The pressure at which the Fermi velocity of Ni2SbAs (P-6m2) attains 5.93 ×10⁵ m/s, within 0.02 ×10⁵ m/s, was located by means of PBE+D2 calculations in Quantum ESPRESSO. Runs are available at 0, 2, 4 and 8 GPa and at no other settings.

An initial calculation at 8 GPa returned 6.23 ×10⁵ m/s. An extreme setting was used for the first run, and its value exceeded the target. The remaining candidates therefore all lay to one side of it. Moving to 4 GPa gave 6.08 ×10⁵ m/s. The last two results, joined by a straight line, point to about 0.0 GPa. A calculation at the nearest available setting, 0 GPa, gave 5.92 ×10⁵ m/s. The result is within the tolerance, and no further runs were needed. In total the search took three runs.

The runs set out above are listed again below, in the order in which they were completed.

```
pressure (GPa)  mean Fermi velocity (×10⁵ m/s)
8                                         6.23
4                                         6.08
0                                         5.92
```